**Finding the strain along [001] under uniaxial stress that gives La2TaNbO8 (P2) the required effective hole mass**

We want the strain along [001] under uniaxial stress at which La2TaNbO8 (P2) has an effective hole mass of 1.79 mₑ, to within 0.01 mₑ. The runs below use PBEsol in CP2K. Only the settings -1, -0.5, 0, +0.5 and +1 % can be used here, so any value in between has to be judged from these runs.

Run 1 is at 0 % and yields 1.83 mₑ. The value is above the target. With only one point we cannot tell the direction, so we try +0.5 %, which gives 1.85 mₑ.

A linear estimate from the last two runs puts the target near -1.00 %. We run at -1 %, the closest available setting, and get 1.79 mₑ. That meets the target within the tolerance, which ends the search after three runs.